# Screening crystals of space group Pm-3m by band gap

Calculations with HSE06 in PySCF search 9 crystals of space group Pm-3m for a band gap of 4.2 eV, within 0.1 eV, one candidate at a time. The crystal structures rest on a relaxation with PBEsol, carried out before the present calculations.

We already know the mean atomic mass of every candidate and list it below.

| candidate | mean atomic mass (u) |
|---|---|
| Sr3SnO | 79.5 |
| Li4H3I | 19.7 |
| Sr4Te3Se | 101.5 |
| Ca3SnSe | 63.6 |
| Ca4Te3Se | 77.8 |
| K4HI3 | 67.3 |
| Ca4TeS3 | 48.0 |
| Ba4Te3Se | 126.4 |
| K4H3I | 35.8 |

Among crystals of space group Pm-3m, a higher mean atomic mass mostly goes with a smaller band gap, as earlier results show. The search uses this to pick candidates.

1. The first candidate is Ca4Te3Se, and its band gap is 2.5 eV.
2. The value lies below the target, and K4H3I, with a lower mean atomic mass of 35.8 u, comes next. The calculation yields 4.0 eV.
3. A straight line through the last two results puts the target at a mean atomic mass of about 30.2 u. Of the candidates left, Li4H3I comes nearest with 19.7 u, and it gives 4.1 eV.

This meets the target of 4.2 eV, so this crystal is the one sought.